Reaching a chosen mean nearest-neighbour distance in Zn3HgSe4 (Cm) by adjusting share of Se replaced by Te

The question here concerns Zn3HgSe4 (Cm): what share of Se replaced by Te brings its mean nearest-neighbour distance to 2.5112 Å, give or take 0.0100 Å? Calculations with r2SCAN, carried out in VASP, provide the answer. Runs can be made at 0, 25, 50, 75 and 100 %, but not at values in between or beyond these.

Starting at 50 %, we obtain 2.5633 Å.

The result is too high, but a single run leaves the direction open. A second calculation at 0 % gives 2.4796 Å.

The linear estimate based on the two most recent runs is about 19 %. Since 25 % is the nearest setting available, we calculate there and find 2.5118 Å.

This lies within the tolerance of the target, so the search ends here.